Problem: find a crystal among 8 crystals of space group Pmc2_1 with a lattice thermal conductivity at 300 K of 147.83 W/(m K), within 2.00 W/(m K). Method: calculate the lattice thermal conductivity at 300 K with PBEsol in VASP, candidate by candidate. The Debye temperature of the candidates, from earlier calculations, is as follows.

```
candidate  elastic Debye temperature (K)
GaInN2                               471
InAlN2                               540
MgZnO2                               465
ZnBeTe2                              268
MgZnSe2                              247
AlGaPN                               555
ZnBeS2                               474
B2PN                                1311
```

For crystals of space group Pmc2_1, earlier results show that Debye temperature and lattice thermal conductivity at 300 K mostly rise together: a higher Debye temperature usually means a higher lattice thermal conductivity at 300 K. The choice follows from this.

1. We begin with ZnBeTe2. Its lattice thermal conductivity at 300 K comes out as 17.81 W/(m K).
2. To bring the value up, we pick a crystal whose Debye temperature is higher: B2PN, at 1311 K. The result is 148.91 W/(m K).

The search is therefore complete after two runs, and this crystal is the answer.